For Mg4ZnCdO6 (P2/m), we search for the pressure that gives a lattice parameter b of 3.0192 Å within 0.0040 Å, using PBEsol in GPAW. Runs exist only at the following settings: 0, 4, 8, 12 and 16 GPa.

Starting at 16 GPa, the calculation gives 2.9582 Å.

The value so far is too low. Since pressure usually shortens the lattice parameters, the search moves to 8 GPa, which gives 2.9972 Å.

A linear estimate from the last two runs puts the target near 3.5 GPa. We run at 4 GPa, the closest setting available, and obtain 3.0194 Å.

With this result inside the tolerance, the search is complete.

This table collects the runs described so far and keeps their order of execution.

```
pressure (GPa)   b (Å)
16              2.9582
8               2.9972
4               3.0194
```